Locating the biaxial strain in the (0001) plane at which MgZn4O5 (R-3m) attains a target density

At what biaxial strain in the (0001) plane does MgZn4O5 (R-3m) attain a density of 6.32 g/cm³, to within 0.01 g/cm³? Calculations with PBEsol in VASP are used to answer this. Within this study, a crystal can be evaluated at -1.5, -1, -0.5 and 0 % only.

A first calculation is made at 0 % and returns 6.28 g/cm³.

The result up to this point is too low. Given that stretching a crystal usually lowers its density, the setting -1 % is examined next. It gives 6.36 g/cm³.

According to a linear estimate based on the last two runs, the target should be met at about -0.50 %. At -0.5 %, the nearest setting that can be used, the result is 6.32 g/cm³.

This value satisfies the tolerance, and the search therefore ends.